The question here is the pressure at which S (C2/m) attains a mean nearest-neighbour distance of 1.8655 Å, within 0.0007 Å, and it is answered by calculations with r2SCAN+D3(BJ) in VASP. Runs could be performed at 0, 2, 4 and 8 GPa and at no other settings.

A first calculation at 0 GPa gives 1.8740 Å. The value so far was too high. Since pressure usually brings the atoms closer together, the next run moved to 2 GPa, which gave 1.8696 Å.

By a linear estimate from the last two runs, the target lies at about 3.9 GPa. At 4 GPa, the nearest setting available, the value is 1.8659 Å. Since this is within the tolerance of the target value, the search was complete after three runs.